Crystals of space group P3m1 that contain oxygen: looking for a chosen band gap

This search covers 14 crystals of space group P3m1 that contain oxygen. The goal is a band gap of 5.079 eV within 0.200 eV, and we calculate candidates one at a time using revTPSS in VASP 6.6.1. Before these calculations, all structures were relaxed with PBEsol. The mean atomic mass of each candidate is known beforehand and is shown below.

```
candidate    mean atomic mass (u)
LaLuO3                       72.4
MgZnO2                       30.4
Si3SnO8                      27.6
Mg2Zn3Cd3O8                  44.4
MgCd3Sn2O6                   57.9
LaScO3                       46.4
Nb6WC2O5                     60.4
MgCd3O4                      53.2
Si3GeO8                      23.7
MgZn2Cd3O6                   49.0
ZrSi3O8                      25.3
Ti3GeO8                      28.7
LaInO3                       60.3
HfSi2SnO8                    40.1
```

Earlier results for crystals of space group P3m1 that contain oxygen show that those with a higher mean atomic mass mostly have a smaller band gap, which helps choose where to look next.

Our first calculation is for MgCd3Sn2O6 and gives 0.000 eV. Below the target. Si3GeO8 has a lower mean atomic mass, 23.7 u, and gives 5.076 eV. That matches the target of 5.079 eV, and the search ends after two runs.